The shear modulus of crystals of space group Pm and a search for a target value

This part looks for a crystal among 11 crystals of space group Pm whose shear modulus is 15 GPa, with a tolerance of 2 GPa. Candidates are calculated one after the other with PET-MAD-S 1.6+D3(BJ), using UPET. From previous calculations, the mean nearest-neighbour distance is known for all of the candidates. These values are collected in the table.

| candidate | mean nearest-neighbour distance (Å) |
|---|---|
| Ga2In2SbAsP2 | 2.45 |
| Sb4TeSeS2I4 | 2.77 |
| Al4AsP3 | 2.37 |
| BiSb3Te3Se3 | 2.90 |
| In4AsP3 | 2.55 |
| Mg2CdHgI8 | 2.76 |
| Cd3HgSe3S | 2.59 |
| Al2GaIn2As5 | 2.48 |
| Ga4AsP3 | 2.36 |
| Ga4Tl4Se7S | 2.51 |
| YAlGa2N4 | 1.94 |

Earlier results for crystals of space group Pm show that those with a larger mean nearest-neighbour distance mostly have a lower value of the shear modulus. This was used to guide the choice of candidates. For the first candidate, Al2GaIn2As5, the calculated shear modulus is 33 GPa. The value is too high. The next choice is therefore Mg2CdHgI8, which has a larger mean nearest-neighbour distance of 2.76 Å, and its result is 6 GPa. The last two results give a straight line. The target lies at a mean nearest-neighbour distance of about 2.67 Å. Of the candidates left, Cd3HgSe3S is closest (2.59 Å). It gives 14 GPa. With this value inside the tolerance, this crystal is the one that was looked for.